The minimum direct gap of crystals that contain zinc: a targeted screening

Which of 9 crystals that contain zinc has a minimum direct gap of 2.83 eV, within 0.10 eV? We calculate the minimum direct gap one candidate at a time with GLLB-SC in GPAW. All structures had previously been relaxed with PBE, a different method from the one used for the properties.

Each candidate's mean atomic mass, already known, appears in the table below.

| candidate | mean atomic mass (u) |
|---|---|
| ZnCdTe2 (P6_3mc) | 108 |
| ZnSnAsP (Cc) | 72 |
| ZnCdTe2 (R3m) | 108 |
| Y2ZnSe4 (I-42m) | 80 |
| ZnBeCdS3 (P3m1) | 47 |
| ZnCdHgTe3 (Cm) | 127 |
| Ca4ZnO5 (I4/m) | 31 |
| Zn2Cd2SeS3 (P3m1) | 66 |
| ZnCdSeS (Pmm2) | 72 |

The choice of candidates was guided by earlier results for crystals that contain zinc, in which a higher mean atomic mass mostly came with a smaller minimum direct gap. The first calculation, for ZnCdTe2 (P6_3mc), yields 1.19 eV. This is too low, so a crystal with a lower mean atomic mass comes next: ZnCdSeS, whose mean atomic mass is 72 u. It gives 1.86 eV. The result is below the target, so ZnBeCdS3, with a lower mean atomic mass of 47 u, is calculated next and gives 3.15 eV. The value exceeds the target, so the next candidate has a higher mean atomic mass. This is Zn2Cd2SeS3, with 66 u, and it gives 2.15 eV. After four runs, no untried candidate remains with a mean atomic mass between 47 u and 66 u, which is the interval where the results and the guiding rule place the wanted crystal. Of the crystals computed, ZnBeCdS3 came closest, with 3.15 eV.